**Search for the share of Ge replaced by Sn that gives SiGe3O8 (C2/m) the wanted density**

Calculations with PBEsol (VASP) were used to establish which share of Ge replaced by Sn brings the density of SiGe3O8 (C2/m) to 6.332 g/cm³, with a tolerance of 0.040 g/cm³. At 0, 33.3, 66.7 and 100 %, and at no other setting, runs could be performed.

The first run, at 100 %, gives 6.445 g/cm³.

Here the opening run sat at a limit of the range and came out too high. The search therefore turns to the remaining side, where 33.3 % gives 6.016 g/cm³.

The target lies between the results at 33.3 % and 100 %, so the next run is at 66.7 %, between the two, and gives 6.266 g/cm³.

Although 6.332 g/cm³ falls between the results for the neighbouring settings 66.7 % and 100 %, neither comes within the tolerance. Of the two, 66.7 % is closer, giving 6.266 g/cm³. Interpolating linearly between them places the target at about 79 %.